Here the goal is a strain normal to the plane of -0.375 % for IrWO6 (P4/mmm), within 0.080 %, and the setting to vary is biaxial strain in the (100) plane. All runs use PBE in CP2K 2026.2. Keep in mind that calculations could only be done for -1, -0.5, +0.5 and +1 %.

A first run at -0.5 % yields 0.389 %. Here the physics helps: a crystal that is stretched in a plane usually gets thinner across it. With the current value too high, the search moves to +1 %, giving -0.765 %.

Based on a straight line through the previous two runs, about +0.49 % should do it. Running at +0.5 %, the nearest option, gives -0.384 %. With that, the target is met within tolerance and no further runs are needed.

Below is each run mentioned above, listed in the order it was made.

\begin{tabular}{lr}
\hline
strain (\%) & normal strain (\%) \\
\hline
-0.5 & 0.389 \\
1 & -0.765 \\
0.5 & -0.384 \\
\hline
\end{tabular}